The target was a Fermi velocity of 5.586 ×10⁵ m/s for IrTe2 (CdI2 type), with a tolerance of 0.030 ×10⁵ m/s, and the setting to find was the biaxial strain in the (0001) plane. All runs used LDA in Elk. The structures were not relaxed in these runs, as that had already been done with PBE+D3(BJ). The calculations could only be run at 0, +1, +2 and +3 %.

I started at +3 %, which gave 5.533 ×10⁵ m/s. The result from the first run, made at an end setting, was too low. Because no setting existed past that end, the search could only continue in one direction, and +1 % gave 5.829 ×10⁵ m/s. The results at +1 % and +3 % bracketed the target, so I ran +2 % next, between them, and got 5.667 ×10⁵ m/s. The search ended without a match. 5.586 ×10⁵ m/s lay between the results for the neighbouring settings +2 % and +3 %, yet both missed it by more than the tolerance. I reported +3 %, which gave 5.533 ×10⁵ m/s, as the closest. Linear interpolation between the two put the target at roughly +2.6 %.